I ask at which biaxial strain in the (0001) plane the minimum direct gap of SiGe (P3m1) reaches 1.61 eV, within 0.04 eV, and answer this with G0W0@PBEsol calculations in VASP. All structures were relaxed with PBEsol prior to the calculations reported here. I could only run calculations at -0.75, 0, +0.75 and +1.5 %, so the answer is restricted to these settings.

I begin at +0.75 %, where I find 1.32 eV. This is too low, and a single run does not show which direction to take, so I run a second calculation at 0 %. It gives 1.51 eV. Since the previous step went the right way but not far enough, the next run is at −0.75 %. The result is 1.73 eV. The search ended without a match. Between the adjacent settings −0.75 % and 0 %, the result passes through 1.61 eV, but neither run falls within the tolerance. Of the two, 0 % comes closest with 1.51 eV. Interpolating linearly, I estimate that the target corresponds to about −0.34 %.